We look for the biaxial strain in the (0001) plane that brings the volume per atom of In4SbAsP2 (R3m) to 29.583 Å³. A deviation of 0.050 Å³ is allowed. The method is PBE+D3, in CP2K. We can run the calculation at -0.8, 0, +0.8 and +1.6 % only.

The first run is at 0 %. It gives 29.222 Å³. The value so far is too low. We know that stretching a crystal usually gives it more volume. So the next setting is +0.8 %. It gives 29.550 Å³. This meets the target 29.583 Å³. No further runs are needed.